The aim is to find the biaxial strain in the (100) plane at which the volume per atom of WSeS (Cm) reaches 19.34 Å³, to within 0.05 Å³. The volume per atom is calculated with PET-MAD-S 1.6+D3(BJ) in UPET. Calculations are available only at the following settings: -1.6, -0.8, 0, +0.8 and +1.6 %.

The search begins at +0.8 %, which gives 19.63 Å³. As the result to date is too high, and because stretching a crystal usually gives it more volume, the search moves to 0 %. This gives 19.37 Å³. This value is acceptable, being within the tolerance, and the search concludes with two runs in all.